At which thickness of a film with (001) faces does the band gap of AgCl (rock salt) come to 1.254 eV, within 0.020 eV? The following runs with PBEsol in GPAW 26.7.0 settle this. Before these calculations, the structures had been relaxed with r2SCAN. Runs are limited to 5.5, 11.1, 16.6 and 22.2 Å, and no other setting can be chosen.

The first run, at 11.1 Å, gives 0.952 eV.
The result lies below the target. A second run at 16.6 Å is needed to find the direction, and it gives 0.841 eV.
The result moved away from the target. A run on the other side, at 5.5 Å, gives 1.266 eV.
With that, the target is reached within the tolerance and the workflow stops.